# Finding the pressure at which NbC (rock salt) has the density we want

Which pressure brings the density of NbC (rock salt) to 7.801 g/cm³? We accept anything within 0.010 g/cm³. To find out, we run r2SCAN in the unnamed plane-wave code. The catch is that runs exist for 0, 2.5, 5, 7.5 and 10 GPa and for nothing in between.

The search begins at 0 GPa, which gives 7.742 g/cm³. Right now we are too low. From physics, pressure raises the density. So the next run should use 2.5 GPa. That run gives 7.803 g/cm³. That is close enough to the target. The search took two runs.